Calculations with EAM, performed in LAMMPS 22 Jul 2025, are used to determine the strain along [001] under uniaxial stress at which FeCoNiPt (Pmmm) attains a uniaxial stress of -0.95 GPa, to within 0.10 GPa. The set of settings at which calculations were possible is limited to -1.6, -0.8, +0.8 and +1.6 %.

A first run is made at -0.8 %, giving -0.53 GPa. At this stage the result is too high. It is known that more stretching needs more tensile stress, and the search therefore moves to -1.6 %. This setting gives -0.98 GPa. With this result inside the tolerance, the search is complete after two runs. An interpolation between the runs places the exact value of -0.95 GPa at approximately -1.547 %.